### Tuning the mean nearest-neighbour distance of Ga2O3 (C2/m) by biaxial strain in the (010) plane

For Ga2O3 (C2/m), we seek the biaxial strain in the (010) plane giving a mean nearest-neighbour distance of 1.885 Å, with a tolerance of 0.002 Å, from vdW-DF-cx calculations carried out in SIESTA 5.4.2. Calculations are available only at -1.5, 0, +1.5 and +3 %.

The calculation at +1.5 %, the starting point, gives 1.899 Å. It is known that stretching a crystal usually moves its atoms apart. As the result was too high, the search moved to -1.5 % and obtained 1.872 Å. The linear estimate from the last two runs places the target near -0.1 %. We run at 0 %, the closest available setting, and obtain 1.886 Å. With this, the search for 1.885 Å is complete after three runs.

All runs are collected in the table below, in the order of execution.

```
strain (%)  mean nearest-neighbour distance (Å)
1.5                                       1.899
-1.5                                      1.872
0                                         1.886
```